### Tuning the volume per atom of AlGaO3 (Cm) through the biaxial strain in the (001) plane

The question is at which biaxial strain in the (001) plane the volume per atom of AlGaO3 (Cm) reaches 9.97 Å³, to within 0.02 Å³. Calculations with UPET at the PET-OMAD-S+D3(BJ) level are used to answer it. Calculations are, however, available only at -1, 0, +1 and +2 %, so the answer must be drawn from these settings alone.

At -1 %, the calculation yields 9.71 Å³. Because stretching a crystal usually gives it more volume, a value that is too low indicates which side of the range to explore. The next run, at +1 %, yields 9.98 Å³. As this is within the tolerance of the target, the search is complete, having required two runs in all. An interpolation between the calculated points puts the exact value of 9.97 Å³ at roughly +0.93 %.